We seek the biaxial strain in the (100) plane at which SrSnO3 (I4/mcm) has a strain normal to the plane of -1.2 %, within 0.2 %. The answer comes from r2SCAN calculations in VASP. Only the settings -3, -1.5, +1.5 and +3 % are available for runs.

First, a run at +3 %. It gives -2.2 %. The value so far is too low. It is known that a crystal that is stretched in a plane usually gets thinner across it. The next run therefore used -1.5 % and gave 1.2 %. The last two runs suggest, on a straight line, about +1.7 %. So the next run is at +1.5 %, the nearest setting. It gives -1.1 %. This is within the tolerance, and the search ends.